# Choice of pressure for a target mean nearest-neighbour distance of Sr2ZrTiO6 (P4mm)

For Sr2ZrTiO6 (P4mm), the pressure giving a mean nearest-neighbour distance of 2.0698 Å (within 0.0004 Å) is determined by PBEsol calculations in GPAW. Calculations are available only at 0, 2, 4 and 6 GPa.

A first run at 0 GPa gives 2.0786 Å.

The value so far is too high. Since pressure usually brings the atoms closer together, the next setting is 4 GPa, which gives 2.0730 Å.

A straight line through the last two runs reaches the target at about 6.3 GPa. The nearest available setting, 6 GPa, gives 2.0697 Å.

The result is within tolerance, which ends the search after three runs.